# Searching crystals that contain antimony for a wanted transverse speed of sound

We're looking through 9 crystals that contain antimony for a transverse speed of sound of 2.965 km/s, with a tolerance of 0.020 km/s. The transverse speed of sound of each candidate is calculated with PET-OMat-S in UPET 0.3.1 as we go. Here is the mean atomic mass of each candidate, which is already known:

```
candidate	structure	mean atomic mass (u)
AlGa5Sb3As2P	Pm	76.81
Al4Sb3As	R3m	68.52
Al2In2SbP3	Amm2	62.29
Ga3InSbAs3	Pmm2	83.81
AlInSbP	R3m	73.63
FeNi6Sb	P4/mmm	66.22
Pt4Bi7Sb	R3	197.08
Al3GaSbAs3	Ima2	62.15
Ga2InSbP2	I-4m2	73.00
```

Earlier results for crystals that contain antimony show that those with a higher mean atomic mass mostly have a lower transverse speed of sound, so we use that to choose.

First up is Pt4Bi7Sb, at 1.347 km/s. The result lies below the target. The next candidate therefore has a lower mean atomic mass, namely Al3GaSbAs3 at 62.15 u, and gives 2.955 km/s. So the search is over, since this crystal is the one being looked for.